# Looking through crystals of three elements for a given density

I want to find which of 14 crystals of three elements has a density of 2.23 g/cm³, within 0.20 g/cm³. I calculate the density one candidate at a time with PBE in the unnamed code.

Below are the candidates with their known mean atomic mass.

```
candidate         structure  mean atomic mass (u)
Zr3NbTe2             P6/mmm                   104
Na2CO3             P6_3/mmc                    18
Be2SbCl                Cmmm                    44
MgTl2S2               P-3m1                    99
Sn2TeO3                Amm2                    69
Sn3Se2S                Cmcm                    91
Al2Ga3N5             I4/mmm                    33
Na3Ti2O              P6/mmm                    30
Li2ZrN3              P4/mmm                    25
Zn2InO                P-4m2                    65
BeCd3S4                P4mm                    59
ScAl4N                P-6m2                    28
W2Br2F               P6/mmm                   109
TaBeBi3    cubic perovskite                   163
```

In earlier results for crystals of three elements, the mean atomic mass and the density mostly rise together, with a higher mean atomic mass usually meaning a higher density. This guides my choice.

The first run, on W2Br2F, gives 5.77 g/cm³.

To bring the value down I go to a lower mean atomic mass: Be2SbCl at 44 u gives 3.58 g/cm³.

That is too high, so I take a crystal with a lower mean atomic mass: Na2CO3, with 18 u. It gives 2.30 g/cm³.

This crystal meets the target within the tolerance, and I stopped after three runs.